A search among crystals of space group P3m1 for a given effective hole mass

Which of 8 crystals of space group P3m1 reaches an effective hole mass of 0.540 mₑ, within 0.020 mₑ? Each candidate is calculated in turn with PW91 in VASP 6.6.1. The calculations start from structures relaxed earlier with PBEsol. The table below lists the band gap of every candidate, taken from earlier calculations.

<table>
<tr><th>candidate</th><th>band gap (eV)</th></tr>
<tr><td>Si9GePb2C12</td><td>1.85</td></tr>
<tr><td>Al3SbAs2</td><td>0.75</td></tr>
<tr><td>Mg3Zn5O8</td><td>1.38</td></tr>
<tr><td>ZnCd3Se4</td><td>0.68</td></tr>
<tr><td>YAlAsN</td><td>1.71</td></tr>
<tr><td>ScAlIn4N6</td><td>0.75</td></tr>
<tr><td>ScAlAsN</td><td>0.86</td></tr>
<tr><td>Si9Ge2PbC12</td><td>1.65</td></tr>
</table>

Earlier results for crystals of space group P3m1 show that those with a larger band gap mostly have a larger effective hole mass. The choice of candidate follows this rule. Starting with Mg3Zn5O8, the result is 0.945 mₑ. Since the result lies above the target, the next candidate should have a smaller band gap. The choice is ZnCd3Se4 (0.68 eV), giving 0.202 mₑ. The last two results, joined by a straight line, point to a band gap of about 1.00 eV. Of the remaining crystals, ScAlAsN, with 0.86 eV, is closest and gives 0.306 mₑ. No untried candidate has a band gap between 0.86 eV and 1.38 eV, the interval indicated by the results and by the rule guiding the search. The search therefore stops, with the 0.306 mₑ of ScAlAsN as the nearest result.